Biaxial strain in the (001) plane and the volume per atom of ZrTa4C5 (C2/m)

The task is to find the biaxial strain in the (001) plane at which ZrTa4C5 (C2/m) has a volume per atom of 11.325 Å³, within 0.040 Å³. The runs use PET-OMat-S in UPET. Runs can be made only at -2.4, -1.2, 0, +1.2 and +2.4 %. Settings in between cannot be run.

The first run is at 0 %. It gives 11.535 Å³. Because stretching a crystal usually gives it more volume and the current value is too high, the next setting to try is −2.4 %. This yields 11.152 Å³. From the last two runs, a straight line puts the target at about −1.3 %. At −1.2 % the value is 11.341 Å³. The result is close enough to the target 11.325 Å³. No further run is needed.